## Which of the crystals of three elements has the wanted minimum direct gap

Goal: a minimum direct gap of 3.61 eV, within 0.20 eV, among 16 crystals of three elements. The minimum direct gap comes from r2SCAN calculations in GPAW 26.7.0, one candidate at a time.

Below, the candidates are listed with their formation energy, taken from earlier calculations.

\begin{tabular}{lr}
\hline
candidate & formation energy (eV/atom) \\
\hline
Cs2IBr (P4/mmm) & -2.0023 \\
LiAuTe4 (P2/c) & -0.3222 \\
Sc2Sn2O7 (Fd-3m) & -2.6656 \\
Sr3Nb2O8 (R-3m) & -3.1700 \\
KSn2Cl5 (I4/mcm) & -1.4409 \\
Zr2Si3C5 (P3m1) & -0.1679 \\
GaAl3As4 (P-43m) & -0.5886 \\
K2GeBr6 (Fm-3m) & -1.3448 \\
Y2CdSe4 (spinel) & -1.7979 \\
TiGeO3 (Amm2) & -2.3220 \\
Na3ScF6 (Fm-3m) & -3.3944 \\
ZnSnO3 (R-3) & -1.7257 \\
Ca3Te2Se (P-6m2) & -1.9469 \\
TlPbI3 (Cmcm) & -0.9140 \\
Sr2FeH6 (Fm-3m) & -0.5758 \\
LiAlSe2 (R3m) & -1.1274 \\
\hline
\end{tabular}

Among crystals of three elements, the formation energy and the minimum direct gap have mostly moved in opposite directions in earlier results: where the formation energy is higher, the minimum direct gap is usually smaller. The search uses this as a guide.

I start with KSn2Cl5, which gives 3.33 eV.

The value falls short, so I move to Y2CdSe4, where the formation energy is lower (−1.7979 eV/atom). It gives 1.08 eV.

Against the tendency, Y2CdSe4 moved the value away from the target. Formation energy is clearly not all that counts. I continue. Since the value is too low, a lower formation energy is needed. Na3ScF6 has −3.3944 eV/atom and gives 6.61 eV.

The last two results, on a straight line, call for a formation energy near −2.5283 eV/atom. Sc2Sn2O7 comes closest with −2.6656 eV/atom and gives 3.59 eV.

The search is complete after four runs, since this crystal is the one that was looked for.